This search looks for the thickness of a film with (110) faces that brings the electron affinity of MgO (rock salt) to 2.27 eV. A deviation of up to 0.01 eV is accepted. All runs use HSE06@PBE in GPAW. Structural relaxation was done separately, using PBEsol. Calculations could be carried out at 6, 8.9, 11.9 and 14.9 Å and at no other settings.

A first calculation at 14.9 Å returns 2.25 eV.

Since the first setting lies at one end of the range, a result that is too low leaves only one side open. The search moves to 11.9 Å. This run gives 2.27 eV. The target is reached at 11.9 Å, with 2.27 eV. In total, two runs were made.